## Screening crystals of space group R-3m by elastic constant C11

Target: an elastic constant C11 of 286.00 GPa, within 6.00 GPa. The candidates are 11 crystals of space group R-3m. Their elastic constant C11 is calculated one by one with MEAM in LAMMPS.

The table below shows the mean nearest-neighbour distance for each candidate. These values come from earlier calculations.

```
candidate,mean nearest-neighbour distance (Å)
Al4Co,2.58
Mn2Fe3Co3,2.47
Cu3Pt2,2.60
MgAl,3.01
Co3Cu4,2.52
Fe4CoNi2,2.46
Fe2CoNi2,2.50
FePd,2.66
Ni3Pd4,2.60
Ni4Pd,2.51
MnCo3,2.44
```

Among crystals of space group R-3m, a larger mean nearest-neighbour distance mostly goes with a lower elastic constant C11. Earlier results show this. The choice of candidate follows from it.

The opening candidate is Mn2Fe3Co3, with a result of 331.89 GPa. The result is too high. Next comes Al4Co, with a larger mean nearest-neighbour distance of 2.58 Å. Its value is 174.17 GPa. The last two results define a straight line. It reaches the target at a mean nearest-neighbour distance of roughly 2.50 Å. Fe2CoNi2, at 2.50 Å, is the nearest remaining crystal. It yields 311.93 GPa. Drawn straight through the last two results, the line meets the target near 2.52 Å in mean nearest-neighbour distance. Co3Cu4 comes nearest of the rest, at 2.52 Å. The value is 289.67 GPa. This crystal is the one sought. The search ends.